This section reports on a search for the pressure at which Na2Au2TeSe (P4mm) attains a density of 8.02 g/cm³, with a tolerance of 0.01 g/cm³. All runs use PBEsol in GPAW. Calculations can be carried out only at the following settings: 0, 0.5, 1 and 1.5 GPa.

The initial run was made at 0 GPa and produced 7.82 g/cm³. Because pressure raises the density, a value that is too low indicates which side of the range to pursue. The run at 1 GPa was chosen on that basis and yields 8.02 g/cm³. The tolerance is met, and the search is accordingly closed.